To find the share of In replaced by Al that brings the density of InSe (rock salt) to 6.4 g/cm³, within a tolerance of 0.1 g/cm³, a sequence of HSE06 calculations was run with the unnamed plane-wave code. In practice this question can only be addressed at 0, 25, 50, 75 and 100 %, since these are the only settings at which runs are possible.

A calculation at 75 % provides the starting value of 5.0 g/cm³.

This value is too low, and since a single run cannot show which direction to take, a second run is made at 100 %, giving 4.4 g/cm³.

A linear estimate based on the two latest runs gives roughly 17 %, and the calculation at the closest available setting, 25 %, returns 6.0 g/cm³.

A straight line through the last two runs reaches the target at about 6 %, and the nearest available setting, 0 %, gives 6.4 g/cm³.

Since this meets the target of 6.4 g/cm³ within the tolerance, the search ended here, having required four runs in all.